The question is at which pressure the density of Ti4CN3 (Pmmm) reaches 5.398 g/cm³, within 0.010 g/cm³. Calculations with r2SCAN in the unnamed plane-wave code answer it. The permitted settings are 0, 3, 6, 9 and 12 GPa. Runs at other settings are not possible.

Run one is at 0 GPa. It gives 5.292 g/cm³. The result up to now is too low. The relevant fact is that pressure raises the density. This points toward 6 GPa. At 6 GPa the value is 5.399 g/cm³.

This lies within the tolerance, and the search ends. Interpolating between the runs gives about 5.94 GPa for exactly 5.398 g/cm³.